Which of 8 crystals of space group P4/mmm has a density of 4.63 g/cm³, within 0.10 g/cm³? To answer this, the candidates are calculated one at a time with PBE in the unnamed plane-wave code.

The table below lists the mean atomic mass of each candidate. These values are already known.

```
candidate  mean atomic mass (u)
CaC                       26.04
Ga2SnSe4                  82.01
B2SbI3                    87.35
Cd2S                      85.63
Si4Cl                     29.56
MnSb                      88.35
LiGaO4                    23.44
PtGe3                    103.24
```

For crystals of space group P4/mmm, a higher mean atomic mass mostly goes with a higher density. The search uses this as a guide. CaC is the first candidate. Its density is 2.85 g/cm³. Since this is too low, Si4Cl is chosen next. Its mean atomic mass, 29.56 u, is higher. It gives 2.19 g/cm³. This is further from the target than before, although the rule of thumb said otherwise. The case of Si4Cl shows that the mean atomic mass is not all that counts. The search goes on. Since the value is too low, we choose Ga2SnSe4, whose mean atomic mass is higher at 82.01 u. Its result is 4.67 g/cm³. So this crystal meets the target of 4.63 g/cm³. The search stops.